The question is which pressure brings the density of Ti2SnPbO6 (P4/mmm) to 6.885 g/cm³, within 0.020 g/cm³. Each run uses SevenNet-l3i5 in SevenNet. The search is limited to runs at 0, 3, 6 and 12 GPa.

The first run, at 6 GPa, gives 7.121 g/cm³. So far the result is too high, and pressure raises the density. The search therefore moves to 3 GPa: 7.013 g/cm³. A linear estimate from the last two runs puts the target near -0.6 GPa. The closest setting, 0 GPa, yields 6.898 g/cm³. This is within tolerance of the target, 6.885 g/cm³, and the search ends after three runs.